Finding the pressure that gives Cu2SeS (P3m1) a target lattice parameter c

The aim is to find the pressure at which Cu2SeS (P3m1) has a lattice parameter c of 16.264 Å (tolerance 0.050 Å). Calculations were run with PBE in Quantum ESPRESSO 7.5. The available settings are limited to 0, 5, 10, 15 and 20 GPa.

The search begins at 0 GPa, which yields 17.077 Å. It is known that pressure usually shortens the lattice parameters. As the value at this point was too high, 5 GPa was chosen next and returned 16.726 Å. On a straight-line estimate the target falls at about 11.6 GPa, so the next run is at the nearest setting, 10 GPa. It gives 16.472 Å. The last two runs, joined by a straight line, point to about 14.1 GPa. Taking the nearest available setting, 15 GPa, gives 16.265 Å. This is within the tolerance of the target, so the search ends here.

For reference, the runs are summarised below in the order in which they were performed.

| pressure (GPa) | c (Å) |
|---|---|
| 0 | 17.077 |
| 5 | 16.726 |
| 10 | 16.472 |
| 15 | 16.265 |